Selection among crystals of three elements by band gap

Among 9 crystals of three elements we look for a crystal whose band gap is 1.09 eV to within 0.05 eV. Each candidate is calculated separately with revPBE+D3, using GPAW. All calculations used structures previously relaxed with PBEsol.

Known mean atomic masses of the candidates:

```
candidate  structure  mean atomic mass (u)
Al5InP6         P3m1                    36
Ga5BAs6         Pmm2                    67
Ga6As5P         P3m1                    69
In6As5P         P3m1                    91
Ga2AsP            Cm                    61
GaInTe2         R-3m                   110
Al5InAs6        P3m1                    58
Al2GaSb3        Imm2                    81
Al6As5P         P3m1                    47
```

For crystals of three elements, earlier results suggest that a higher mean atomic mass usually comes with a smaller band gap, so the choice follows that trend.

The first candidate is Al2GaSb3. Its band gap comes out as 0.92 eV. A candidate with a lower mean atomic mass should bring the value up. The next one is Ga6As5P, whose mean atomic mass is 69 u, and it gives 0.79 eV. Against the rule of thumb, Ga6As5P lies further from the target than the previous candidate. Factors other than the mean atomic mass also play a part. The search continues. A candidate with a lower mean atomic mass should bring the value up. The next one is Al5InAs6, whose mean atomic mass is 58 u, and it gives 1.09 eV. Al5InAs6 meets the target with 1.09 eV, after three runs.